## Searching among crystals that contain aluminium for a prescribed effective hole mass

We search 11 crystals that contain aluminium for one with an effective hole mass of 0.30 mₑ to within 0.02 mₑ, computing each candidate in turn with LDA in FLEUR. Before the calculations, each crystal structure was relaxed with PBEsol. The candidates and their band gap, as obtained in earlier calculations, are:

| candidate | structure | band gap (eV) |
|---|---|---|
| ScAlInN3 | P3m1 | 1.579 |
| LaAlInN3 | P3m1 | 0.517 |
| Sc2AlInN4 | I-4m2 | 1.315 |
| Al3BAs2P2 | P3m1 | 0.588 |
| Sc2AlInN4 | Cm | 1.225 |
| Al3As2P | P3m1 | 1.281 |
| AlInAsP | R3m | 0.633 |
| YAlInN3 | P3m1 | 1.491 |
| YAlO3 | P3m1 | 2.852 |
| Al2InN3 | I-4m2 | 1.768 |
| Al2GaN3 | I4/mmm | 2.438 |

Earlier results for crystals that contain aluminium show that a larger band gap mostly goes with a larger effective hole mass, which guides the choice of candidates.

The search begins with YAlInN3. Its calculated effective hole mass is 0.68 mₑ. This is too high, so a crystal with a smaller band gap follows: Al3BAs2P2, with 0.588 eV. It gives 0.29 mₑ. This crystal meets the target of 0.30 mₑ within the tolerance, so the search stops here.